The aim is to find the biaxial strain in the (001) plane at which the density of Mg2CdHgTe4 (Cm) reaches 4.99 g/cm³, within 0.01 g/cm³, using MACE-MPA-0 calculations in MACE. For now, the runs are limited to the settings -1.5, -0.75, 0, +0.75 and +1.5 %.

At 0 %, the first result is 5.05 g/cm³. Our value at this stage is too high, and stretching a crystal usually lowers its density. The next setting is therefore +0.75 %, with a result of 5.02 g/cm³. A straight line through the last two runs reaches the target at about +1.50 %. The nearest available setting is +1.5 %, which gives 4.99 g/cm³. The search is complete after three runs, since the value meets the tolerance.